To find which of 11 crystals of space group P2_1/c reaches a mean nearest-neighbour distance of 1.99 Å within 0.01 Å, calculations with SevenNet-0 in SevenNet are made candidate by candidate. The following table gives the known mean atomic mass of each candidate.

| candidate | mean atomic mass (u) |
|---|---|
| TiNbO4 | 34 |
| YScGa2O6 | 37 |
| HfTiO4 | 48 |
| GeSnO4 | 43 |
| HfZn2SiO6 | 43 |
| TiTaO4 | 49 |
| HfTaO4 | 71 |
| CdGeN2 | 53 |
| TiVO4 | 27 |
| HfNbO4 | 56 |
| IrAs2 | 114 |

The choice is guided by earlier results for crystals of space group P2_1/c: in these, a higher mean atomic mass mostly comes with a larger mean nearest-neighbour distance.

Calculated first, YScGa2O6 gives 1.92 Å. That is too low, so a crystal with a higher mean atomic mass comes next: HfTiO4, whose mean atomic mass is 48 u. It gives 1.99 Å. Since this is within the tolerance of the target value, this crystal is the one that was looked for, found after two runs.